**Substitution energy as a criterion for choosing among zinc-doped crystals**

The question considered here is which of 11 zinc-doped crystals has a substitution energy of 0.48 eV, within 0.10 eV. The substitution energy is calculated for one candidate at a time with MACE-MPA-0 in MACE.

Listed below is the change in volume per atom of each candidate, as found in earlier calculations.

\begin{tabular}{lrrr}
\hline
candidate & crystal structure & defect & change in volume (\%) \\
\hline
GaInN2 & P3m1 & Zn-doped, cell of 36 atoms & 1.02 \\
GaInP2 & R3m & Zn-doped, cell of 32 atoms & -1.75 \\
LaAgPbSb & P4/nmm & Zn-doped, cell of 32 atoms & -0.36 \\
Li7NbO6 & R3 & Zn-doped, cell of 28 atoms & 1.26 \\
Fe4Co3Ni & Im-3m & Zn-doped, cell of 32 atoms & 0.53 \\
AlIn3As4 & P-43m & Zn-doped, cell of 32 atoms & 0.36 \\
Al2SiO5 & P-1 & Zn-doped, cell of 32 atoms & 2.37 \\
Al4NiPtIrRu & Pmmm & Zn-doped, cell of 32 atoms & -0.06 \\
V3Co2NiSi3 & P3m1 & Zn-doped, cell of 36 atoms & 0.86 \\
Ni7Cu & Fm-3m & Zn-doped, cell of 32 atoms & 0.58 \\
MgRh2O4 & spinel & Zn-doped, cell of 28 atoms & -0.08 \\
\hline
\end{tabular}

The selection is guided by a trend found earlier for zinc-doped crystals: those with a larger change in volume per atom tend to have a higher substitution energy.

1. The first calculation concerns Zn-doped AlIn3As4, and the result is 0.34 eV.
2. A larger change in volume per atom is called for, as the last value was too low. For Zn-doped Fe4Co3Ni, with a change in volume per atom of 0.53 %, the calculation gives 0.43 eV.

This crystal therefore meets the requirement, and the search ends.